# Pressure and the minimum direct gap of Mg5ZnO6 (Cmmm)

Search log for Mg5ZnO6 (Cmmm): which pressure gives a minimum direct gap of 4.204 eV, with a tolerance of 0.020 eV? Each point is an LDA calculation in GPAW. For the structures, a prior PBEsol relaxation was used. Of all possible settings, only 0, 2.5, 5 and 7.5 GPa can be used in a run.

At 0 GPa, the first calculation returns 3.833 eV. With the starting run at the edge of the range and its value too low, all remaining candidates lie on one side. Result for 5 GPa: 4.089 eV. Fitting a straight line to the last pair of runs points to about 7.2 GPa. At 7.5 GPa, the nearest setting on offer, the result is 4.209 eV. This meets the tolerance. Search finished.

Runs so far, in chronological order:

```
pressure (GPa)  minimum direct gap (eV)
0                                 3.833
5                                 4.089
7.5                               4.209
```